Finding the pressure that gives Hg6AsP (P-6m2) a chosen density

Which pressure gives Hg6AsP (P-6m2) a density of 12.35 g/cm³, within 0.02 g/cm³? To find out, we calculate the density with PBE+D3(BJ) in Quantum ESPRESSO 7.5 at several settings. The choice is restricted to 0, 0.5, 1 and 2 GPa, since these are the only settings at which a run can be made.

At 0 GPa, the starting point, the result is 12.22 g/cm³. So far the value is too low. Physics gives a clear hint here: pressure raises the density. Following that hint, we move to 0.5 GPa and obtain 12.34 g/cm³. That is close enough to the target of 12.35 g/cm³, so we stop.